Task: find the strain along [0001] under uniaxial stress at which the effective electron mass of Si3Ge5 (R3m) reaches 0.158 mₑ, within 0.003 mₑ. Each trial is an LDA calculation in SIESTA. For this exercise, the available settings are limited to 0, +0.75, +1.5 and +2.25 %.

A first calculation at +0.75 % yields 0.176 mₑ. This is too high, and a single run does not show which way to go, so a second run is made at +2.25 %. It gives 0.157 mₑ. That is close enough to 0.158 mₑ to lie within the tolerance, so the search stops after two runs. If one interpolates between the runs, 0.158 mₑ itself falls at about +2.171 %.